Target: a band gap of 2.297 eV, within 0.090 eV. Candidates: 9 crystals of two elements. Method: HSE06+D3(BJ) in VASP, one candidate per run. The structures come from an earlier relaxation with r2SCAN+D3(BJ).

Below, each candidate appears with its known mean atomic mass.

\begin{tabular}{lr}
\hline
candidate & mean atomic mass (u) \\
\hline
As4Te3 (R-3m) & 97 \\
SiTe2 (CdI2 type) & 94 \\
As2S3 (Pnma) & 49 \\
InTe (R3m) & 121 \\
GaSe (rock salt) & 74 \\
P2S3 (P2\_1/c) & 32 \\
InS (P-6m2) & 73 \\
PbO (P4/nmm) & 112 \\
BeS (NiAs type) & 21 \\
\hline
\end{tabular}

In earlier results for crystals of two elements, a smaller band gap mostly comes with a higher mean atomic mass. Candidates are chosen with this in mind.

1. First, PbO: the band gap is 1.954 eV.
2. Below the target, the search moves to a lower mean atomic mass and takes SiTe2 (94 u). This gives 0.000 eV.
3. Against expectation, SiTe2 moved the result away from the target. Mean atomic mass is only part of the picture. The search continues. Since the value is too low, we try BeS. Its mean atomic mass of 21 u is lower. The result is 2.259 eV.

The result is close enough to 2.297 eV, so this is the crystal looked for.